We're searching for the pressure that gives BaSrCoNiO5 (Pmmm) a lattice parameter a of 3.681 Å, plus or minus 0.003 Å, by running PET-OMat-S in UPET at several settings. Runs exist for 0, 2, 4, 6 and 8 GPa. Those are the only settings we can pick from.

The first run, at 2 GPa, gives 3.713 Å. The current value is too high. It is known that pressure usually shortens the lattice parameters. Following that, the next setting is 4 GPa, with a result of 3.696 Å. If we draw a straight line through the last two runs, it reaches the target at about 5.8 GPa. The nearest setting we can use is 6 GPa, and that gives 3.680 Å. Since this is within the tolerance of the target value, there is no need for another run.